Among 11 films with (11-20) faces that contain nitrogen I want to find one with an ionisation energy of 4.4 eV, within 0.1 eV. The ionisation energy is computed with PBEsol in the unnamed plane-wave code for one candidate after another.

Earlier calculations give me the band gap for each candidate, as follows.

```
candidate         crystal structure   film  band gap (eV)
Mg3N2(11-20)                   R-3c  8.1 Å            0.4
ScGa2InN4(11-20)               P3m1  8.4 Å            1.3
Sc2AlInN4(11-20)               R-3m  7.9 Å            0.8
Al3InN4(11-20)                 P3m1  4.8 Å            1.1
InBSbN(11-20)                   R3m  3.6 Å            1.3
Ca2NCl(11-20)                  R-3m  9.0 Å            1.1
ScAl2InN4(11-20)               P3m1  8.3 Å            1.4
Al2InAsN2(11-20)               P3m1  3.5 Å            1.8
Li2SnN2(11-20)                P-3m1  8.1 Å            0.7
GaN(11-20)                 wurtzite  8.0 Å            1.7
GaAgBrN(11-20)                  R3m  6.6 Å            0.9
```

Within films with (11-20) faces that contain nitrogen, earlier results point to a trend: the band gap and the ionisation energy mostly increase together. I choose the next candidate with this in mind. The first candidate is Al2InAsN2(11-20). It gives 5.6 eV. Too high, then. I move to ScGa2InN4(11-20), whose band gap is smaller at 1.3 eV, and get 4.9 eV. A straight line through the last two results puts the target at a band gap of about 0.9 eV. Of the crystals left, GaAgBrN(11-20) comes nearest, at 0.9 eV, and it gives 5.8 eV. The result for GaAgBrN(11-20) moved away from the target, against the rule of thumb, so the band gap is not all that matters. I carry on with the search. Since the value lies above the target, I choose a crystal with a smaller band gap. This is Mg3N2(11-20) (0.4 eV), which gives 3.0 eV. A linear estimate from the last two runs gives a band gap of about 0.7 eV. The closest candidate still available is Li2SnN2(11-20), at 0.7 eV, and it comes out at 4.3 eV. The result lies within the tolerance of the target, which makes this the crystal I wanted.